Target: a lattice parameter a of 6.8254 Å for Te2SO9 (Cmmm), within 0.0200 Å. The setting to vary is the pressure. All runs use PBE in VASP 6.6.1. Settings are fixed in advance. They are 0, 4, 8 and 16 GPa, and runs are possible at these only.

At 0 GPa, the first calculation gives 7.1340 Å. So far the result is too high. Since pressure usually shortens the lattice parameters, the search moves to 4 GPa. That run gives 7.0408 Å.

The last two runs suggest, on a straight line, a setting of about 13.2 GPa. The nearest available one is 16 GPa. At 16 GPa, the value is 6.8298 Å. This lies within the tolerance. The search took three runs.